Finding the strain along [0001] under uniaxial stress that gives CdSe (wurtzite) a chosen mean nearest-neighbour distance

Goal: a mean nearest-neighbour distance of 2.6253 Å for CdSe (wurtzite), within 0.0008 Å, by choosing the strain along [0001] under uniaxial stress. Method: PBEsol, run in GPAW. Only the settings -2, -1, 0, +1 and +2 % are open to us.

The starting point is 0 %. There the value is 2.6290 Å. At this point the value is too high. A known fact helps here: stretching a crystal usually moves its atoms apart. It points the search toward −1 %. The value for −1 % is 2.6270 Å. By a linear estimate, the target lies at about −1.8 %. The nearest setting available is −2 %, which yields 2.6230 Å. The search ends without a match. Settings −2 % and −1 % sit next to each other. Their results enclose 2.6253 Å. Neither is close enough. The best run is −1 %, giving 2.6270 Å. A linear estimate places the target at about −1.4 %.

The runs above are summarized in the table below. They appear in the order in which they were made.

```
strain (%)  mean nearest-neighbour distance (Å)
0                                        2.6290
−1                                       2.6270
−2                                       2.6230
```